### Screening crystals that contain arsenic for a target band gap

Question: which of 14 crystals that contain arsenic reaches a band gap of 2.4 eV, to within 0.1 eV? Candidates are run one after another with HSEsol in the unnamed plane-wave code. Before these calculations, all structures had been relaxed with PBE.

The table below gives the known mean atomic mass of each candidate.

```
candidate	structure	mean atomic mass (u)
AsPO4	Cmcm	28.3
Ga4In3Sb4As3	R3m	95.4
Al3Ga2Sb2As3	R3m	68.9
Al6As5P	P31m	47.3
ZrCoAs	P-42m	75.0
Al2GaAs3	Cm	58.1
GaInSbAs	P3m1	95.3
NaFeAsO4	Pnma	31.1
AlGa2In3As3P3	P31c	69.0
Al2B2Sb3As	R3m	64.5
AlFe6AsN2	I-42m	46.5
In5As2P3	R3m	81.7
Ga5As2P3	R3m	59.1
Al2AsP	Cm	40.0
```

For crystals that contain arsenic, earlier results point to a rule: a higher mean atomic mass usually means a smaller band gap. That guides the choice of candidates.

We start with In5As2P3, which gives 0.6 eV.

That is too low, so next comes a crystal with a lower mean atomic mass: Al2AsP, at 40.0 u. It gives 2.1 eV.

Going by a linear estimate through the last two results, the target needs a mean atomic mass of about 31.7 u. Next is NaFeAsO4, closest at 31.1 u, which gives 2.2 eV.

Since that is too low, we pick AsPO4, whose mean atomic mass is lower at 28.3 u. Its result is 2.3 eV.

That fits, so the search stops with this crystal.